Adjusting biaxial strain in the (001) plane to reach a set strain normal to the plane for Ga3AsPN (Cm)

Objective: a strain normal to the plane of −0.714 % ± 0.200 % for Ga3AsPN (Cm), reached by adjusting the biaxial strain in the (001) plane. Method: PET-MAD-S 1.6, run in UPET. Calculations are restricted to the settings -2, -1, +1 and +2 %.

The initial calculation is made at −1 % and returns 0.774 %. Status: the value is too high. It is known that a crystal that is stretched in a plane usually gets thinner across it. Setting +2 % lies on the side this indicates, and its result is −1.496 %.

A straight line through the last two runs reaches the target at about +1.0 %. The nearest available setting, +1 %, gives −0.764 %. The search ends here, since the result is close enough to the target. Total: three runs.